The aim was to find, among 11 crystals of space group P3m1 that contain arsenic, one whose volume per atom is 23.7 Å³ to within 0.5 Å³, calculating candidates one after another with r2SCAN in VASP 6.6.1. The table gives the known mean atomic mass of every candidate.

| candidate | mean atomic mass (u) |
|---|---|
| Al4SbAs3 | 56.81 |
| Ga3InAs4 | 77.96 |
| MgCdAsCl | 61.77 |
| VInAsN | 63.67 |
| Al6SbAs5 | 54.86 |
| AlInBiAs | 106.43 |
| TaNbAs2 | 105.92 |
| Al2Ga6AsP7 | 47.75 |
| Mg2HgAs2 | 79.81 |
| Cs3SbAsI9 | 124.11 |
| AlB2As3 | 45.56 |

In earlier results for crystals of space group P3m1 that contain arsenic, the volume per atom was mostly larger where the mean atomic mass was higher. The search uses this as a guide.

1. The search began with Cs3SbAsI9, with a result of 45.5 Å³.
2. This is too high, so we turned to a crystal with a lower mean atomic mass: Al6SbAs5, whose mean atomic mass is 54.86 u, gives 23.9 Å³.

With this the target of 23.7 Å³ is met within the tolerance, and this crystal is the answer.